Goal: find the biaxial strain in the (001) plane at which SiGe (Pmm2) has a band gap of 0.45 eV (±0.02 eV). All runs used PBE in VASP. Runs are only available at 0, +0.8, +1.6 and +2.4 %.

Starting at 0 %: 0.55 eV. The value from the first run, at the edge of the available settings, is too high. That leaves one direction only, and +1.6 % gives 0.34 eV.

Drawing a straight line through the last two results gives about +0.76 %. At +0.8 %, the closest setting, the result is 0.46 eV. That is close enough, so the search stops after three runs.